The lattice parameter a of BeSe (zinc blende) as a function of share of Se replaced by S: locating the target

This part of the work searches over share of Se replaced by S for BeSe (zinc blende) until its lattice parameter a matches 5.18 Å to within 0.01 Å, using PBE calculations in VASP 6.6.1. We can carry out the calculations at 0, 25, 50, 75 and 100 %, and at no other settings.

Starting from 50 %, we get 5.03 Å.

That is too low, and one run doesn't tell us which way to go, so we tried 100 % next. It gives 4.88 Å.

A linear estimate from the last two runs points to about 0 %. The nearest available setting is 0 %, and it gives 5.18 Å.

We are now within the tolerance of the target, so no further runs are needed. In total the search took three runs.